Finding the pressure that gives Ni3Sn (Fm-3m) a chosen lattice parameter a

For Ni3Sn (Fm-3m), we searched for the pressure at which the lattice parameter a equals 5.77 Å to within 0.01 Å, using MACE-MPA-0 as implemented in MACE 0.3.16. Runs could be performed only at 0, 4, 8 and 16 GPa.

The first run, at 0 GPa, gives 5.92 Å.

Our value is too high. We know that pressure usually shortens the lattice parameters, so the next setting to try is 8 GPa, and it yields 5.84 Å.

The linear estimate based on the last two runs is about 15.0 GPa. At 16 GPa, the nearest setting available, the result is 5.77 Å.

That result lies within the tolerance, so the search stops after three runs.